# Tuning the volume per atom of TiV4RuW2O20 (Pm) by strain along [001] under uniaxial stress

The question is at which strain along [001] under uniaxial stress the volume per atom of TiV4RuW2O20 (Pm) comes to 15.80 Å³ to within 0.01 Å³. It is answered by calculations with PBE in the unnamed code. Only the settings -1.2, 0, +1.2 and +2.4 % are available for the calculations.

An initial run at 0 % returns 15.91 Å³.
The current result is too high. It is known that stretching a crystal usually gives it more volume, so the search moves to -1.2 %, where the value is 15.80 Å³.
This is within the tolerance, and the search ends.